Among 14 crystals of four elements, which one has an electronic permittivity close to 5.330? We accept anything within 0.200. Each run is a PBEsol calculation in VASP.

Earlier calculations already give the minimum direct gap for each candidate. The table shows them.

```
candidate           minimum direct gap (eV)
Li2CdSiO4 (C2/m)                      2.708
Y2AlGaO6 (P-6m2)                      3.274
Ba2LaNbO6 (Fm-3m)                     3.097
LiNb2HO6 (R3)                         3.207
BaTaSbO6 (P312)                       2.706
Al2In2SeS3 (Pm)                       1.729
BaCaTiO4 (I4mm)                       2.000
KYSO (Pmm2)                           1.593
YAl2GaN4 (C2/m)                       1.953
Li2TiSiO5 (P4/nmm)                    3.666
Mg2ZrTiO6 (I4/m)                      2.534
LiCSN (R3m)                           4.811
CaMgGe2O6 (R-3)                       4.047
YAl2InN4 (P3m1)                       1.310
```

Earlier results for crystals of four elements show a trend. Those with a larger minimum direct gap mostly have a lower electronic permittivity. We use this to guide the choice.

The first candidate is Al2In2SeS3. Its electronic permittivity comes out at 9.490. The value is above the target. Next comes a crystal with a larger minimum direct gap: Li2TiSiO5, at 3.666 eV. Its result is 3.596. Fit a line through the two latest results. It suggests a minimum direct gap of roughly 3.096 eV. Among the rest, Ba2LaNbO6 is closest with 3.097 eV. That gives 4.890. A linear estimate from the last two points says the minimum direct gap should be about 2.904 eV. The closest remaining candidate is Li2CdSiO4, with 2.708 eV. Its result is 3.754. That is a step back. Li2CdSiO4 moved away from the target, against the trend. So the minimum direct gap alone does not decide it. We fell short. So we pick YAl2GaN4, which has a smaller minimum direct gap of 1.953 eV. The result is 7.676. Draw a straight line through the last two results. It puts the target at a minimum direct gap of about 2.405 eV. Of the crystals left, Mg2ZrTiO6 comes nearest, at 2.534 eV. It gives 5.465. This meets 5.330 within the tolerance. So the search has found its crystal.